Here is the search for a formation energy of -0.6199 eV/atom, within 0.0500 eV/atom, among 9 crystals that contain zinc. The formation energy was calculated for one candidate at a time, with PBEsol in VASP.

Earlier calculations already give us the mean nearest-neighbour distance for every candidate, listed here:

| candidate | structure | mean nearest-neighbour distance (Å) |
|---|---|---|
| Lu6ZnInC2 | P4/mmm | 2.5446 |
| CaZn3O4 | R-3m | 2.1814 |
| Zn3CdSe4 | Pm | 2.4623 |
| ZnCoO2 | Cm | 1.9464 |
| Mg3Zn2CdTe6 | P31m | 2.6968 |
| TiZnO3 | Imma | 1.9325 |
| ZnBeS2 | P3m1 | 2.1564 |
| Zn6Se5S | P31m | 2.3912 |
| ZnCd6Te6S | Cm | 2.6793 |

Earlier results for crystals that contain zinc show that those with a larger mean nearest-neighbour distance mostly have a higher formation energy, and I used that to guide the choice. CaZn3O4 was calculated first and gave a formation energy of -1.7622 eV/atom. Since the result is below the target, I picked ZnCd6Te6S, whose mean nearest-neighbour distance is larger, at 2.6793 Å. It came out at -0.4021 eV/atom. Going by a straight line through the last two results, the target should lie at a mean nearest-neighbour distance near 2.5996 Å. I chose Lu6ZnInC2 (2.5446 Å), the closest of those not yet tried, and got -0.4707 eV/atom. Being above the target, this pointed towards a smaller mean nearest-neighbour distance, so I took Zn3CdSe4 next, with a mean nearest-neighbour distance of 2.4623 Å, and got -0.6225 eV/atom. This crystal fits the target, so no further candidates needed checking.